# Matching a target elastic constant C13 within crystals of space group P-6m2

Which of these 10 crystals of space group P-6m2 has an elastic constant C13 of 25 GPa, within 3 GPa? I answered this with PET-OMat-S calculations in UPET 0.3.1, one candidate after another.

Earlier calculations give the following mean nearest-neighbour distance for the candidates:

```
candidate	mean nearest-neighbour distance (Å)
Ba3BiP	3.23
Ni2BiAs	2.50
Co3NiCu3Ag	2.51
LaGePb	3.05
AgAu2Sn	2.80
Mn2TeSe	2.74
Al3Co	2.54
Al2Ni7Sn2	2.42
InCuSn2	2.77
Ti2VCo2Ge	2.48
```

For crystals of space group P-6m2, earlier results suggest that the elastic constant C13 is mostly lower when the mean nearest-neighbour distance is larger. I pick the next candidate with this in mind. I start with AgAu2Sn, which gives 66 GPa. That is too high, so I take a crystal with a larger mean nearest-neighbour distance: Ba3BiP, with 3.23 Å. It gives 9 GPa. The last two results define a straight line that reaches the target at a mean nearest-neighbour distance of about 3.11 Å. Of the candidates not yet calculated, LaGePb (3.05 Å) is closest, and its result is 26 GPa. The result is close enough to 25 GPa, which makes this the crystal I was after.